There are 10 candidates, all of them crystals of space group R-3m that contain palladium. We want one with a maximum atomic spin moment of 2.74 μB, accurate to 0.09 μB. The calculations use PBEsol, run in VASP 6.6.1.

Earlier calculations provide one number per candidate, the density of states near the Fermi level. The table shows them.

\begin{tabular}{lr}
\hline
candidate & DOS within 0.2 eV of the Fermi level (states/eV per atom) \\
\hline
Co2Ni2Pd & 1.23 \\
Co3Pd2 & 0.99 \\
Li2MgMnPd4 & 0.25 \\
CoPd6Pt & 1.41 \\
Zr2FePd3 & 1.11 \\
Ni3Pd & 1.63 \\
FePd & 0.84 \\
Ni4Pd & 1.65 \\
MnPdO2 & 0.52 \\
Ni2PdPt & 1.51 \\
\hline
\end{tabular}

For crystals of space group R-3m that contain palladium, earlier results link the density of states near the Fermi level to the maximum atomic spin moment. A higher density of states near the Fermi level mostly comes with a smaller maximum atomic spin moment. The search follows this trend.

First we take Ni2PdPt. Its maximum atomic spin moment is 0.80 μB. We are below the target. We therefore move to a lower density of states near the Fermi level. The candidate FePd has 0.84 states/eV per atom and gives 2.86 μB. From the last two points, a straight line predicts a density of states near the Fermi level of roughly 0.88 states/eV per atom. The nearest remaining crystal is Co3Pd2, with 0.99 states/eV per atom. It yields 1.87 μB. Consider the range that the search rule and the earlier results allow. The wanted density of states near the Fermi level lies between 0.84 states/eV per atom and 0.99 states/eV per atom. We check the untried candidates against this range. None of them falls inside it. The best result remains 2.86 μB, obtained for FePd.